For AlN (wurtzite), the biaxial strain in the (10-10) plane is sought at which the minimum direct gap equals 5.40 eV to within 0.01 eV. The runs were made in VASP 6.6.1 with HSE06. Before the values were calculated, the structures were relaxed with PBEsol. The runs are limited to -1.6, -0.8, 0, +0.8 and +1.6 %, and no other settings can be calculated.

A first run was made at 0 %, giving 5.55 eV. This value is too high, and from a single run the direction of the correction cannot be told, so a second run was made at +0.8 %. It gave 5.48 eV. A straight line through the last two runs reaches the target at about +1.71 %. The nearest available setting, +1.6 %, was run next and gave 5.40 eV. The result lies within the tolerance of the target, and no further runs are made. In total, three runs were required.

All runs described above are listed below in the order in which they were carried out.

<table>
<tr><th>strain (%)</th><th>minimum direct gap (eV)</th></tr>
<tr><td>0</td><td>5.55</td></tr>
<tr><td>0.8</td><td>5.48</td></tr>
<tr><td>1.6</td><td>5.40</td></tr>
</table>